The task is to find the strain along [0001] under uniaxial stress that brings the mean nearest-neighbour distance of ScCuS2 (P3m1) to 2.320 Å, within 0.001 Å, with PBEsol calculations in VASP 6.6.1. Runs could be performed at -2.4, -1.6, -0.8 and 0 % and at no other settings.

Starting at 0 %, the result is 2.324 Å. The result is too high, and because stretching a crystal usually moves its atoms apart, the search moves to -1.6 %, where the value is 2.316 Å. By a linear estimate from the last two runs, the target lies at about -0.80 %. The nearest setting, -0.8 %, yields 2.320 Å. The search ends at -0.8 %, whose value of 2.320 Å meets the target, after three runs.